**Screening crystals that contain tantalum for a target maximum zone-centre phonon frequency without LO shift**

We sought which of 12 crystals that contain tantalum has a maximum zone-centre phonon frequency without LO shift of 673.71 cm⁻¹, within 20.00 cm⁻¹, calculating the maximum zone-centre phonon frequency without LO shift one candidate at a time with PET-OMat-S in UPET.

Table entries below give the volume per atom of each candidate as known from earlier calculations.

```json
[
  {"candidate": "TaW2Mo2 (C2/m)", "volume per atom (Å³)": 16.363},
  {"candidate": "Ta6ZnNi (Pm-3)", "volume per atom (Å³)": 16.905},
  {"candidate": "TaW2Si6 (Fmmm)", "volume per atom (Å³)": 14.036},
  {"candidate": "ScTaPb2O6 (P4/mmm)", "volume per atom (Å³)": 13.773},
  {"candidate": "TaWSiC (R3m)", "volume per atom (Å³)": 13.637},
  {"candidate": "LaTaO4 (P2/c)", "volume per atom (Å³)": 14.050},
  {"candidate": "TaNb3N4 (P-6m2)", "volume per atom (Å³)": 10.885},
  {"candidate": "HfTaCo4Si4 (Cmmm)", "volume per atom (Å³)": 13.056},
  {"candidate": "Ta4WN5 (P-6m2)", "volume per atom (Å³)": 10.855},
  {"candidate": "ZrTa2Si6 (C222)", "volume per atom (Å³)": 15.308},
  {"candidate": "TiTaMo2Si4 (Pmm2)", "volume per atom (Å³)": 15.211},
  {"candidate": "Ba2TaMnO6 (P4/mmm)", "volume per atom (Å³)": 14.057}
]
```

Earlier results for crystals that contain tantalum show that those with a larger volume per atom mostly have a lower maximum zone-centre phonon frequency without LO shift. This guides the choice among the candidates. The first candidate is LaTaO4, with a calculated maximum zone-centre phonon frequency without LO shift of 766.13 cm⁻¹. Being too high, this led us to a candidate with a larger volume per atom, namely TiTaMo2Si4 (15.211 Å³), for which the calculation gives 419.98 cm⁻¹. On a linear estimate, the target should be met at a volume per atom near 14.360 Å³. Ba2TaMnO6, with a volume per atom of 14.057 Å³, is the nearest of the remaining crystals and gives 668.82 cm⁻¹. With this result, the search has found the crystal it was looking for, after three runs.